The uniaxial stress of Ge2SiN4 (Pm) as a function of strain along [010] under uniaxial stress

Goal: a uniaxial stress of -8.674 GPa for Ge2SiN4 (Pm), within 0.800 GPa, by choice of strain along [010] under uniaxial stress. The runs are done with PET-OMAD-S+D3(BJ) in UPET. The calculations can be set up for the following settings and no others: -2, -1, +1 and +2 %.

The first run, at -1 %, gives -3.953 GPa. So far the result is too high. We know that more stretching needs more tensile stress. This points to -2 % as the next setting, which gives -8.138 GPa. This meets the target of -8.674 GPa within the tolerance, and the search stops.